## Which of the films with (001) faces has the electron affinity we are after?

Among 10 films with (001) faces, we calculate the electron affinity of one candidate at a time with HSE06@PBE in GPAW, looking for one within 0.09 eV of 2.76 eV. Before these calculations, the structures had been relaxed with PBEsol. We can start from earlier results, which give the following values of band gap for the candidates.

```
candidate	crystal structure	film	band gap (eV)
SiGeN2O(001)	P2_1	9.6 Å	4.1
GaAlN2(001)	–	8 Å, Al at the surface	3.4
ZrO2(001)	I4_1/amd	10.7 Å	5.2
PbI2(001)	rutile	7.1 Å	2.3
PbSe(001)	rock salt	9.2 Å	1.1
Ca3Mo3S4O8(001)	–	8 Å, S at the surface	2.9
Sr2Ca3Cl10(001)	–	10 Å, Sr at the surface	6.0
TlHgSe(001)	–	7 Å, Tl at the surface	1.0
Na2SO4(001)	Fddd	9.3 Å	6.6
Ca3Mo3Se4O8(001)	–	8 Å, Se at the surface	2.1
```

For films with (001) faces, earlier results show that band gap and electron affinity tend to move in opposite directions: a larger band gap mostly means a smaller electron affinity. We use this to pick the next candidate. PbI2(001) goes first, and its electron affinity comes out at 3.76 eV. The result is above the target, so we turn to a crystal with a larger band gap, namely SiGeN2O(001) (4.1 eV), which gives 3.30 eV. On a straight line through the last two results, the target falls at a band gap of about 6.2 eV. So we try Sr2Ca3Cl10(001), the closest one left at 6.0 eV, and get 1.26 eV. Drawing a straight line through the last two points suggests a band gap of roughly 4.6 eV. The nearest remaining candidate is ZrO2(001) (5.2 eV), which gives 1.99 eV. So the search closes without a find. To reach the target of 2.76 eV, the guiding rule and the numbers gathered so far call for a band gap between 4.1 eV and 5.2 eV. None of the candidates left to try sits there, and the nearest value we saw was 3.30 eV, for SiGeN2O(001).